Selecting from crystals that contain vanadium by net spin moment per atom

Which of 10 crystals that contain vanadium has a net spin moment per atom of 0.123 μB? A deviation of up to 0.010 μB is accepted. The net spin moment per atom is computed with optB88-vdW in SIESTA, for one crystal after another. Structure relaxation was done in a separate step with PBE.

The table below gives the known density of states near the Fermi level of each candidate. The values are taken from earlier calculations.

<table>
<tr><th>candidate</th><th>DOS within 0.2 eV of the Fermi level (states/eV per atom)</th></tr>
<tr><td>TiVO4 (I-4m2)</td><td>0.5</td></tr>
<tr><td>V2O3 (R-3c)</td><td>1.0</td></tr>
<tr><td>SrMgVO4 (I4mm)</td><td>0.3</td></tr>
<tr><td>VBiSe2O2 (Cmmm)</td><td>0.6</td></tr>
<tr><td>HfVO4 (I-4m2)</td><td>0.6</td></tr>
<tr><td>HfTiVN3 (Imm2)</td><td>0.5</td></tr>
<tr><td>Zr3VN (Cmcm)</td><td>0.9</td></tr>
<tr><td>YHf2V (Pmm2)</td><td>1.1</td></tr>
<tr><td>TiVO4 (Cmmm)</td><td>0.5</td></tr>
<tr><td>VWO4 (I-4m2)</td><td>0.5</td></tr>
</table>

Earlier results for crystals that contain vanadium show that those with a higher density of states near the Fermi level mostly have a larger net spin moment per atom. This guides the choice of candidates. The first calculation is for HfTiVN3. The net spin moment per atom is 0.179 μB. The value exceeds the target. A crystal with a lower density of states near the Fermi level is chosen next: SrMgVO4, at 0.3 states/eV per atom. It gives 0.122 μB. This crystal is the one that was looked for. The search ends here.